## Matching the net spin moment per atom to a target across crystals of space group P3m1

Among 12 crystals of space group P3m1, which reaches a net spin moment per atom of 1.579 μB to within 0.060 μB? VASP 6.6.1 calculations with PBE, one candidate at a time, will tell. The calculations use structures relaxed previously with PBEsol. Table: density of states near the Fermi level of each candidate, from earlier calculations.

```
candidate,DOS within 0.2 eV of the Fermi level (states/eV per atom)
Co2NiIr,1.3
VMnSbAs,0.7
Fe3CoPd2,1.1
Co2NiCu,0.8
MnCrAsP,0.8
MgZnCuO3,0.5
Co2NiPt,0.9
Al2Co5Cu,0.8
CrCdTeS,0.6
Fe3CoAu2,1.2
Ti3Ta3C4,0.6
Co5Ni2Cu,1.0
```

The density of states near the Fermi level serves as a guide here, since earlier results for crystals of space group P3m1 show that a higher density of states near the Fermi level mostly comes with a larger net spin moment per atom. Starting with MnCrAsP, the net spin moment per atom comes out at 0.986 μB. The value falls short of the target, so the next candidate has a higher density of states near the Fermi level. Fe3CoAu2, at 1.2 states/eV per atom, gives 1.618 μB. The crystal fits the target 1.579 μB. The search is finished.